We want to know at what pressure the mean nearest-neighbour distance of Ga2TeSe (R3m) comes to 2.4840 Å, give or take 0.0020 Å. To find out, we run MACE-MPA-0+D3(BJ) in MACE. Runs can only be done at the following settings: 0, 1, 2 and 3 GPa.

Our starting point is 0 GPa, with a result of 2.4985 Å. A value that is too high has to be corrected, and because pressure usually brings the atoms closer together, the correction means going to 2 GPa. That run gives 2.4735 Å.

Drawing a straight line through the last two results, the target lies near 1.2 GPa. The nearest available setting, 1 GPa, gives 2.4852 Å. That falls within the tolerance, so the search is finished.